Which of 13 crystals that contain chlorine has an elastic constant C33 of 26.4 GPa, within 2.0 GPa? The elastic constant C33 is calculated with PET-MAD-S 1.6 in UPET, one candidate at a time.

Known mean nearest-neighbour distances of the candidates, from earlier calculations:

```
candidate            mean nearest-neighbour distance (Å)
BaSrLi2Cl6 (P4/mmm)                               2.5958
NaInICl (P4/mmm)                                  3.1038
Ag2ICl (P3m1)                                     2.6615
Ag2ClF (P4/mmm)                                   2.5380
NaSr2SiCl (P4mm)                                  2.9628
K4PCl (P-6m2)                                     3.1862
Cs3Br2Cl (P-6m2)                                  3.5798
Cu2ICl (P3m1)                                     2.3886
Zn2SnPCl3 (P4/mmm)                                2.6336
Cd2AsCl (R3m)                                     2.6032
InAgCl2 (R-3m)                                    2.8828
Ba2AuClO2 (R-3m)                                  2.4178
BaSrCl4 (P4/mmm)                                  3.0724
```

Earlier results for crystals that contain chlorine show that those with a larger mean nearest-neighbour distance mostly have a lower elastic constant C33. This guides the choice.

For Cu2ICl, tried first, the elastic constant C33 comes out at 83.2 GPa.

To come down, the search turns to a larger mean nearest-neighbour distance: NaInICl (mean nearest-neighbour distance 3.1038 Å) yields 47.4 GPa.

A linear estimate places the target near a mean nearest-neighbour distance of 3.5233 Å. Of the remaining candidates, Cs3Br2Cl (3.5798 Å) is closest and yields 25.1 GPa.

So this crystal is the one sought.